This search targets a Young's modulus of 99.4 GPa (within 4.0 GPa) among 9 crystals that contain platinum. I calculate candidates one by one with SevenNet-0 in SevenNet.

Earlier calculations give the formation energy for each candidate, as summarised below.

```
candidate            formation energy (eV/atom)
Fe2PdPt (Cmmm)                          −0.1666
Li2Pt4BiAsO8 (P4mm)                     −0.9771
Mn2Ni3Pt3 (P4mm)                        −0.1831
Mn5Pd3Pt2 (P2/m)                        −0.2568
Ti5Pt5Si2Ge3 (R3m)                      −0.9255
FeNiPtIr (P2/m)                         −0.0293
YZrPt2 (Amm2)                           −1.1237
Cu3AgPt (R3m)                            0.0251
Al4NiPtIr2 (Pm)                         −0.8687
```

I guide the selection by a trend seen in earlier results for crystals that contain platinum: a higher formation energy mostly comes with a higher Young's modulus.

Fe2PdPt is calculated first and gives 155.1 GPa.

The value lies above the target, so I select Al4NiPtIr2, with a lower formation energy of −0.8687 eV/atom. I find 97.3 GPa.

This crystal is the one sought, as its value is close enough to 99.4 GPa to meet the tolerance.